### Matching a wanted surface energy within films that contain lutetium

MACE-MPA-0 calculations in MACE 0.3.16, one candidate at a time, are used to find which of 12 films that contain lutetium has a surface energy of 1.23 J/m² to within 0.06 J/m².

From earlier calculations, the mean nearest-neighbour distance of each candidate is known:

| candidate | crystal structure | film | mean nearest-neighbour distance (Å) |
|---|---|---|---|
| LuAgSe2(001) | P2_12_12_1 | 13.4 Å | 2.6556 |
| LuNi2B2C(100) | I4/mmm | 3.4 Å | 1.8332 |
| LuPtBi(110) | half-Heusler | 7.1 Å | 2.8046 |
| KLuF4(11-20) | R-3m | 7.7 Å | 2.2204 |
| La3LuO6(11-20) | P3m1 | 7.7 Å | 2.2499 |
| LuS(110) | rock salt | 9.4 Å | 2.6869 |
| LuYO3(11-20) | P3m1 | 7.2 Å | 2.1483 |
| LuB2(11-20) | P6/mmm | 8.0 Å | 2.0283 |
| ThLuAl6(11-20) | P-6m2 | 15.7 Å | 2.8268 |
| LuNi4P2(001) | P4_2/mnm | 8.9 Å | 2.3203 |
| LuInO3(100) | C2/m | 11.7 Å | 2.1562 |
| LuAlNiRe(110) | F-43m | 8.9 Å | 2.5638 |

In earlier results for films that contain lutetium, mean nearest-neighbour distance and surface energy mostly move in opposite directions: a larger mean nearest-neighbour distance goes with a lower surface energy. The next candidate is chosen on that basis.

The search starts at LuNi4P2(001), which gives a surface energy of 1.81 J/m². To bring the value down, LuAgSe2(001) is chosen for its larger mean nearest-neighbour distance (2.6556 Å). Result: 0.44 J/m². From the last two results on a straight line, the target lies at about 2.4623 Å in mean nearest-neighbour distance. The run on LuAlNiRe(110) (2.5638 Å) gives 1.19 J/m². This crystal is the one that was looked for, and the search ends.